Using CP2K 2026.2 with LDA, we search for the biaxial strain in the (0001) plane at which BAs (P6_3/mmc) reaches a volume per atom of 17.61 Å³, within 0.04 Å³. Calculations are available only at the following settings: -1, -0.5, 0, +0.5 and +1 %.

Our starting point is 0 %, which gives 17.53 Å³. The value so far is too low. Since stretching a crystal usually gives it more volume, the next setting should lie on the side this indicates, so we try +0.5 %. It gives 17.71 Å³. Since 0 % and +0.5 % are adjacent settings and their results bracket 17.61 Å³ without either being close enough, no setting satisfies the target. The best we can do is 0 %, which gives 17.53 Å³. A straight line through the two results crosses the target near +0.22 %.